This exercise looks for a volume per atom of 22.0 Å³, within 0.4 Å³, among 11 crystals of space group P-6m2 that contain indium. Candidates are run one after the other with PBE in VASP. The mean atomic mass of every candidate is already known and is listed below.

```
candidate,mean atomic mass (u)
AlInCo2Cu2,64
Ti4AlInC2,45
Sc2InBi3,139
LuGaIn2O6,57
Zr4AlInC2,66
Hf4AlInC2,110
In2CdGeO6,51
TmMn6InSn5,93
ScGaIn2O6,44
LiLu2ZnIn2,109
LiGd2ZnIn2,103
```

Among crystals of space group P-6m2 that contain indium, a higher mean atomic mass has mostly gone with a larger volume per atom in earlier results. The search uses this to choose candidates.

The first candidate is LuGaIn2O6. Its volume per atom comes out as 13.2 Å³. Since the value is below the target, the next choice is LiLu2ZnIn2, whose mean atomic mass is higher at 109 u. The result is 22.2 Å³. This is the crystal the search was looking for.